## Identifying, among crystals that contain iridium, a crystal with a specified density

The search covers 9 crystals that contain iridium, of which one with a density of 10.54 g/cm³, to within 0.40 g/cm³, is required. Each candidate is calculated individually with PET-OMat-S in UPET 0.3.1.

Each candidate is listed below with its mean atomic mass, which does not need to be calculated.

| candidate | mean atomic mass (u) |
|---|---|
| NiIr5 (P-6m2) | 170.0 |
| Al9Ir2 (P2_1/c) | 57.0 |
| K2IrMoO6 (P4/mmm) | 46.2 |
| Al5Cu2IrRu (Pmm2) | 61.7 |
| NiPd3Ir4Si5Ge3 (Pm) | 94.1 |
| CoIrSi4 (P4/mmm) | 60.6 |
| AgRhIr2 (P3m1) | 148.8 |
| AlIr (P2_13) | 109.6 |
| CoPtIrRuSi8 (Pmm2) | 64.3 |

Earlier results for crystals that contain iridium show that those with a higher mean atomic mass mostly have a higher density, and this guides the choice of candidates.

The search begins with CoIrSi4, whose density is calculated to be 7.08 g/cm³.

Since the value falls short of the target, the next candidate should have a higher mean atomic mass. The choice falls on NiPd3Ir4Si5Ge3 (94.1 u), which gives 10.40 g/cm³.

This crystal is therefore the one sought, and the search ends.